The search concerned 12 crystals that contain hafnium. A density of 6.9 g/cm³, with a tolerance of 0.5 g/cm³, was to be found, and the candidates were calculated one at a time at the LDA level with VASP 6.6.1. Known values of the mean atomic mass for the candidates are listed as follows.

```
candidate                  mean atomic mass (u)
Hf2Sb (P4/mmm)                              160
HfOs3 (Cu3Au type)                          187
HfN (rock salt)                              96
HfO2 (Pnma)                                  70
HfRe3 (Cu3Au type)                          184
SrHfO3 (cubic perovskite)                    63
Hf3TaN4 (Pm-3m)                              97
HfS2 (CdI2 type)                             81
HfSiO4 (I4_1/amd)                            45
HfN (CsCl type)                              96
HfH3 (I4/mmm)                                45
HfRu3 (Cu3Au type)                          120
```

Among crystals that contain hafnium, a higher mean atomic mass has mostly been found together with a higher density in earlier results. The choice of the next candidate is guided by this. Hf2Sb was calculated first, yielding a density of 11.1 g/cm³. Since the last result was too high, a candidate with a lower mean atomic mass was taken. For HfRu3 (120 u), 13.8 g/cm³ was obtained. The result for HfRu3 moved away from the target, contrary to the rule of thumb. The mean atomic mass is therefore not the only factor, and the search was continued. A result above the target was obtained, so HfSiO4 was selected, having a lower mean atomic mass of 45 u. The calculation gave 7.2 g/cm³. The target of 6.9 g/cm³ is thus met within the tolerance, and the search is concluded after three runs.